The question was which of 10 crystals that contain lead had a minimum direct gap of 4.8 eV, within 0.1 eV. The minimum direct gap was calculated for one candidate at a time with HSE06@PBE in GPAW. The structures used here had previously been relaxed with rev-vdW-DF2. For all candidates, the mean atomic mass had already been established. It is listed below.

| candidate | structure | mean atomic mass (u) |
|---|---|---|
| ZnPbNCl | P3m1 | 80.51 |
| PbBr2 | Cmce | 122.34 |
| SnPbBr4 | C2/m | 107.59 |
| Ge2Pb2TeSe3 | Pm | 115.52 |
| Pb3P2O8 | R-3m | 62.43 |
| MgPbSeS | P6_3mc | 85.63 |
| PbBrF | P4/nmm | 102.03 |
| Pb3SO6 | P2_1/m | 74.97 |
| Pb2AsI | Amm2 | 154.06 |
| TaPb2SbO6 | Pmm2 | 81.31 |

Earlier results for crystals that contain lead showed that those with a higher mean atomic mass mostly had a smaller minimum direct gap, and this guided the choice of candidates.

Starting with TaPb2SbO6, the minimum direct gap was found to be 2.0 eV. This was too low, so a crystal with a lower mean atomic mass was tried next: Pb3P2O8, with a mean atomic mass of 62.43 u. It gave 4.8 eV. With this result the crystal being looked for had been found, after two runs.